Using PBEsol in VASP, we look for the share of Ti replaced by Hf at which the volume per atom of Ti3CrN4 (P4/mmm) equals 9.08 Å³ to within 0.09 Å³. Keep in mind that calculations are available only at 0, 16.7, 50, 83.3 and 100 %, so the answer has to be one of these settings.

Starting at 100 %, we find 10.83 Å³. Result of the first run, at an extreme setting: too high. Settings on one side are therefore excluded, and 83.3 % is run next. It gives 10.59 Å³. The last step went the right way but not far enough, so we go further, to 50 %. This gives 10.04 Å³.

Since the last step helped but did not reach the target, we push on to 16.7 % and get 9.44 Å³. Not far enough yet. A run further along, at 0 %, yields 9.11 Å³. The answer is 0 %: the result there, 9.11 Å³, meets the target. In total, five runs were needed.

For reference, here are all the runs in the order they were carried out.

```
share replaced (%)  volume per atom (Å³)
100                                10.83
83.3                               10.59
50                                 10.04
16.7                                9.44
0                                   9.11
```